**CoPd3Pt4Si8 (Pm): mean nearest-neighbour distance against strain along [100] under uniaxial stress**

CoPd3Pt4Si8 (Pm): which strain along [100] under uniaxial stress gives a mean nearest-neighbour distance of 2.392 Å, to within 0.001 Å? Calculations with r2SCAN in VASP should answer this. We are restricted to 0, +1.2, +2.4 and +3.6 %. Any other setting cannot be run.

First run at +1.2 %: 2.385 Å. +2.4 % next, because the value is too low and stretching a crystal usually moves its atoms apart. Result: 2.388 Å. From a linear estimate the target lies at about +4.0 %. The run at +3.6 %, as near as is available, gives 2.391 Å. This is close enough to 2.392 Å, so the search ends here, after three runs.